## Finding the isotropic strain that gives Al (fcc) the wanted shortest interatomic distance

To find the isotropic strain that brings the shortest interatomic distance of Al (fcc) to 2.813 Å, within a tolerance of 0.004 Å, a sequence of PBEsol calculations was run with the unnamed plane-wave code. Because runs can be performed only at -2, -1, 0 and +1 %, the discussion that follows is confined to these settings.

Starting at -2 %, one obtains 2.783 Å.

The result so far was too low, and since stretching the lattice lengthens the bonds, the next run used -1 %, which gave 2.811 Å. The result is therefore close enough to the target, and the search concluded after two runs.